Finding the pressure that gives TiB2 (P6/mmm) the wanted density

To find the pressure that gives TiB2 (P6/mmm) a density of 4.66 g/cm³ (within 0.02 g/cm³), I ran the unnamed code with PBEsol at several settings. Keep in mind that the settings are limited to -2, -1, 0, 0.9, 2.1, 4.5, 9, 15, 22.5 and 30 GPa.

First I tried 0 GPa. The result was 4.59 g/cm³. We are too low at this point. It is known that pressure raises the density. That points to 2.1 GPa, which gives 4.63 g/cm³.

A linear estimate from the last two runs puts the target near 3.68 GPa. I used 4.5 GPa, the closest setting available. The result was 4.67 g/cm³. This lies within the tolerance of the target. The search took three runs.